Target: a minimum direct gap of 2.262 eV, within 0.200 eV. Candidates: 10 crystals of three elements. Method: PBE0@PBE in GPAW 26.7.0, one candidate per run. The crystal structures were relaxed beforehand with r2SCAN. Known mean atomic masses of the candidates:

```
candidate  structure  mean atomic mass (u)
CsAuCl3       I4/mmm                  87.2
K6Si2O7       P2_1/c                  26.9
Y2CdS4        spinel                  59.8
AlB5N6          P3m1                  13.8
Al2SbAs          R3m                  62.7
Ba4Sb2O       I4/mmm                 115.5
CaCd2P2        P-3m1                  65.4
Zn7HgTe8          Pm                 104.9
NaNO3           R-3c                  17.0
ZnPbS2         P-4m2                  84.2
```

Within crystals of three elements, earlier results indicate that the minimum direct gap is mostly smaller where the mean atomic mass is higher. This guides which candidate comes next.

The search starts with Ba4Sb2O, which gives 1.855 eV.

The value falls short of the target, which points to a lower mean atomic mass. Zn7HgTe8, with 104.9 u, gives 2.358 eV.

This crystal fits the target, and no further candidates are needed.